**Finding the biaxial strain in the (110) plane at which AlGaCdS4 (I-4) reaches a target density**

To locate the biaxial strain in the (110) plane at which AlGaCdS4 (I-4) attains a density of 3.58 g/cm³ within 0.01 g/cm³, we performed rev-vdW-DF2 calculations in CP2K 2026.2 at several settings. Within the present set of calculations, the setting can take only the values -3, -2, -1 and 0 %, and values in between are not accessible.

The first run, at 0 %, gives 3.53 g/cm³. As the current result is too low and stretching a crystal usually lowers its density, the search continues on the side this indicates, with -2 %. That run gives 3.62 g/cm³. The linear estimate from the last two runs places the target at roughly -1.1 %, so the next run is made at -1 %, the nearest setting available. It gives 3.58 g/cm³. The target of 3.58 g/cm³ is thus met within the tolerance, which concludes the search.